**Setting the lattice parameter a of AlCuTe2 (P3m1) through the choice of pressure**

Calculations with r2SCAN+D3(BJ) in GPAW determine at which pressure the lattice parameter a of AlCuTe2 (P3m1) reaches 4.189 Å within 0.006 Å. Runs exist for 0, 2, 4 and 6 GPa and for no other setting.

The calculation at 4 GPa comes first and gives 4.143 Å.
The value so far is too low. Since pressure usually shortens the lattice parameters, the next setting is 0 GPa, which gives 4.235 Å.
A linear estimate from the last two runs puts the target at about 2.0 GPa. The nearest setting available is 2 GPa, which gives 4.186 Å.
The target of 4.189 Å is thus met within tolerance, after three runs.